Calculations with GPAW at the PBEsol level are employed to determine the biaxial strain in the (001) plane at which the volume per atom of SiGe3 (Cm) equals 22.36 Å³ within 0.09 Å³. It should be kept in mind that the available settings are limited to -3, -1.5, 0, +1.5 and +3 %.

At +3 %, the initial calculation yields 23.10 Å³. The result so far was too high, and since stretching a crystal usually gives it more volume, the next run used +1.5 %, which gave 22.64 Å³. On a linear estimate the target lies at about +0.6 %, and at 0 %, the nearest setting available, one obtains 22.19 Å³. The search thus closed without success. Between the adjacent settings 0 % and +1.5 % the result passes through the target of 22.36 Å³, yet neither of them lies within the tolerance. The nearer is 0 %, which gives 22.19 Å³, and linear interpolation between the two results points to a setting of about +0.6 %.